### A target work function among films that contain calcium

Which of 10 films that contain calcium has a work function of 3.12 eV, within 0.06 eV? The work function is calculated with PBE in GPAW, one candidate at a time. From earlier calculations, the mean nearest-neighbour distance of every candidate is already known.

\begin{tabular}{lrrr}
\hline
candidate & crystal structure & film & mean nearest-neighbour distance (Å) \\
\hline
CaYAgGe(100) & C2/m & 16.6 Å & 2.8857 \\
SrCaGe(100) & Pnma & 8.2 Å & 3.1369 \\
Ca2GeSn(010) & Amm2 & 9.4 Å & 2.9216 \\
SrCaGe4(11-20) & – & 8 Å, Ca at the surface & 2.7813 \\
SrCaSi4(11-20) & – & 8 Å, Sr at the surface & 2.6507 \\
CaLi2Si(110) & P4/mmm & 7.5 Å & 2.7612 \\
CaCo2As2(101) & I4/mmm & 11.2 Å & 2.4217 \\
Ca2ZnPt(010) & Amm2 & 6.3 Å & 2.7558 \\
CaYSi4(11-20) & – & 8 Å, Y at the surface & 2.6094 \\
Ca2CdPd(010) & – & 8 Å, Ca at the surface & 2.8731 \\
\hline
\end{tabular}

Earlier results for films that contain calcium show that those with a larger mean nearest-neighbour distance mostly have a smaller work function, and this guides the choice.

The first candidate is Ca2CdPd(010), and its work function comes out as 2.81 eV.

The value falls short, so the next candidate has a smaller mean nearest-neighbour distance: CaLi2Si(110) (2.7612 Å), giving 3.12 eV.

This crystal is the one that was looked for, so the search ends here.